**Screening crystals of space group P-6m2 by band gap**

Which of 11 crystals of space group P-6m2 has a band gap of 0.393 eV, within 0.080 eV? Each candidate is calculated in turn. The calculations use r2SCAN+D3(BJ) in GPAW 26.7.0. Before these calculations, the structures had been relaxed with r2SCAN. For all candidates, the mean atomic mass is known in advance. The values follow.

<table>
<tr><th>candidate</th><th>mean atomic mass (u)</th></tr>
<tr><td>BaP</td><td>84.2</td></tr>
<tr><td>Al2SbAs</td><td>62.7</td></tr>
<tr><td>In2Ag3Au3</td><td>143.0</td></tr>
<tr><td>BaSb</td><td>129.5</td></tr>
<tr><td>KCdHCO3</td><td>30.4</td></tr>
<tr><td>CdAgHCO3</td><td>40.2</td></tr>
<tr><td>BaAs</td><td>106.1</td></tr>
<tr><td>CsCdHCO3</td><td>43.8</td></tr>
<tr><td>RbCdHCO3</td><td>37.0</td></tr>
<tr><td>SiSn</td><td>73.4</td></tr>
<tr><td>Ag3Au3Sn2</td><td>144.0</td></tr>
</table>

The candidates are crystals of space group P-6m2. For such crystals of space group P-6m2, earlier results link a higher mean atomic mass with a smaller band gap in most cases. The choice relies on this link.

A first calculation for RbCdHCO3 gives 1.600 eV. The result is above the target. So a crystal with a higher mean atomic mass comes next: BaAs, at 106.1 u. It yields 0.516 eV. That is too high. The next candidate has a higher mean atomic mass. It is BaSb, with a mean atomic mass of 129.5 u. It gives 0.350 eV. It matches the target of 0.393 eV. The search stops after three runs.